Goal: a volume per atom of 13.253 Å³, within 0.400 Å³, among 8 crystals that contain tin. One candidate per run, calculated with PBEsol in the unnamed plane-wave code.

The mean atomic mass is available for all candidates beforehand:

```
candidate     structure  mean atomic mass (u)
ZnSnBiP      I2_12_12_1                106.01
Mg2GeSnN4            Pc                 37.00
La2Ni2Sn         P4/mbm                102.78
Sr3ZrRuSnO9        P3m1                 47.86
Y4Pt4GeSn3        P-43m                130.39
VMoSn2S8           C2/m                 53.40
TiVSn2S8           C2/m                 49.39
ZrHfSn2O6           R3m                 60.31
```

For crystals that contain tin, the volume per atom is mostly larger where the mean atomic mass is higher, according to earlier results. The next candidate is chosen on this basis.

The first candidate is TiVSn2S8, with a volume per atom of 20.969 Å³. Too high. A candidate with a lower mean atomic mass is next, Mg2GeSnN4 (37.00 u), which gives 12.851 Å³. A straight line through the last two results puts the target at a mean atomic mass of about 37.61 u. Of the remaining candidates, Sr3ZrRuSnO9 comes nearest (47.86 u) and gives 13.106 Å³. This crystal is the one sought, and the search ends.